Here we search 14 films that contain sulfur for an electron affinity of 2.948 eV, allowing 0.070 eV. The calculations use HSE06@PBE in GPAW and treat one candidate at a time. We take the crystal structures as relaxed earlier with LDA. From earlier calculations, the band gap of each candidate is already known. The values are listed below.

| candidate | crystal structure | film | band gap (eV) |
|---|---|---|---|
| Cd2SeS(100) | Pmn2_1 | 4.2 Å | 3.2 |
| ZnS(10-10) | P6_3mc | 10.8 Å | 2.2 |
| Zr2SN2(11-20) | P6_3/mmc | 7.1 Å | 2.7 |
| Pb3TeSeS(11-20) | P3m1 | 8.6 Å | 1.5 |
| Zn3SeS2(010) | Cc | 17.2 Å | 3.4 |
| Zn2SeS(11-20) | P3m1 | 7.7 Å | 3.6 |
| ZnHg2Te2S(010) | – | 13 Å, S at the surface | 0.9 |
| In2S3(0001) | R-3c | 11.6 Å | 1.7 |
| Zn4SeS3(11-20) | P3m1 | 5.7 Å | 3.8 |
| K2S(111) | antifluorite | 4.2 Å | 2.8 |
| Ag6SO2(111) | – | 8 Å, S at the surface | 2.1 |
| Si5S2O8(001) | – | 9 Å, S at the surface | 4.2 |
| MgS(10-10) | P6_3mc | 6.9 Å | 4.2 |
| Ag3AuS2(0001) | R32 | 5.5 Å | 1.5 |

Among films that contain sulfur, a larger band gap has mostly gone together with a smaller electron affinity in earlier results. This helps us decide which candidate to try next.

For Ag3AuS2(0001), the first crystal we calculate, the electron affinity is 4.426 eV. We are above the target, and a crystal with a larger band gap comes next: Cd2SeS(100), at 3.2 eV. Its result is 3.406 eV. That lies above the target, so we look for a larger band gap. The choice is Zn2SeS(11-20), whose band gap is 3.6 eV, and the result is 3.076 eV. A linear estimate gives a band gap of about 3.8 eV. Among the remaining candidates, Zn4SeS3(11-20) comes closest at 3.8 eV. It gives 2.993 eV. The result lies within the tolerance, which makes this the crystal sought. No further candidates need to be checked.